**Search over strain along [0001] under uniaxial stress for a set mean nearest-neighbour distance of AlGaO3 (R32)**

The question is which strain along [0001] under uniaxial stress brings the mean nearest-neighbour distance of AlGaO3 (R32) to 1.9171 Å, within 0.0005 Å. Calculations with PBE in VASP answer it. The available settings are 0, +1.2, +2.4 and +3.6 %. No others can be run.

Run one is at 0 %. It gives 1.9142 Å. The value so far is too low. It is known that stretching a crystal usually moves its atoms apart. This points to +1.2 %. The run there gave 1.9171 Å. This meets the target of 1.9171 Å within the tolerance. The search stops after two runs.